Task: find which of 14 crystals that contain bismuth has a volume per atom of 33.3 Å³, within 0.6 Å³. The volume per atom is calculated for one candidate at a time, with PBE+D3(BJ) in VASP 6.6.1.

The mean atomic mass of each candidate is already known:

```
candidate	structure	mean atomic mass (u)
Bi8Te5Se	P2/m	170.63
BiSbS2Br2	Pmn2_1	92.44
GaIn5Bi5Sb	Pmm2	150.87
Bi2Sb4Te6Se3	C2/m	127.17
Zn2BiBr	P3m1	104.91
MnBiSbTe4	R3m	128.01
BiSb5Te6	P3m1	131.95
AuBiSe2	P3m1	140.97
AgBiO2	P4mm	87.21
Bi3Te2Se	P-3m1	160.19
Cu3BiP	Pmm2	86.12
PbBi4Te7	P-3m1	161.36
Bi2As2Te3Se3	Cm	118.75
Be2BiCl	P3m1	65.61
```

For crystals that contain bismuth, earlier results show a trend: those with a higher mean atomic mass mostly have a larger volume per atom. The search uses this.

Run 1 is GaIn5Bi5Sb. The volume per atom comes out at 28.5 Å³.

The value falls short. A crystal with a higher mean atomic mass should help. Bi8Te5Se, at 170.63 u, gives 33.2 Å³.

Bi8Te5Se gives 33.2 Å³. This is within tolerance. Done in two runs.